### Selecting a crystal with a target electronic permittivity from crystals of three elements

Among 10 crystals of three elements, the aim was to find one with an electronic permittivity of 5.33 within 0.20. The electronic permittivity was calculated for one candidate at a time with r2SCAN+D4 in the unnamed code. For each candidate, the minimum direct gap was already available from earlier calculations and is listed here.

\begin{tabular}{lrr}
\hline
candidate & structure & minimum direct gap (eV) \\
\hline
LiH2N & I-4 & 4.143 \\
Zn4SeS3 & P-43m & 2.446 \\
AlAgO2 & R-3m & 3.377 \\
AgGaS2 & I-42d & 1.612 \\
SrCa2O3 & Immm & 3.406 \\
Al3BP4 & P-43m & 1.533 \\
RbZnF3 & cubic perovskite & 6.274 \\
Li3SI & R3 & 4.141 \\
Li4PH & I4\_1/a & 2.019 \\
RbPF6 & R-3 & 8.664 \\
\hline
\end{tabular}

The choice was guided by earlier results for crystals of three elements, in which a larger minimum direct gap mostly went with a lower electronic permittivity.

The search began with SrCa2O3, which gave 3.53.

The next candidate, Al3BP4, was chosen for its smaller minimum direct gap of 1.533 eV, because the previous value was too low. It gave 8.33.

Fitting a straight line to the last two points gave a minimum direct gap of roughly 2.704 eV for the target. The candidate nearest to this, Zn4SeS3 (2.446 eV), gave 5.67.

The value was above the target. A crystal with a larger minimum direct gap, AlAgO2 at 3.377 eV, was calculated next and yielded 5.32.

This crystal met the requirement, and the search ended after four runs.